At which biaxial strain in the (100) plane does the mean nearest-neighbour distance of Ni5Pd2PtSi8 (Pm) reach 2.3152 Å, within 0.0010 Å? Calculations with PBEsol in VASP are used to find it. Calculations are limited to -4.5, -3, -1.5 and 0 %.

The first run, at -3 %, gives 2.2931 Å.
Stretching a crystal usually moves its atoms apart. With the value too low, 0 % is the next setting, and it yields 2.3148 Å.
With 2.3148 Å at 0 %, the target is met after two runs.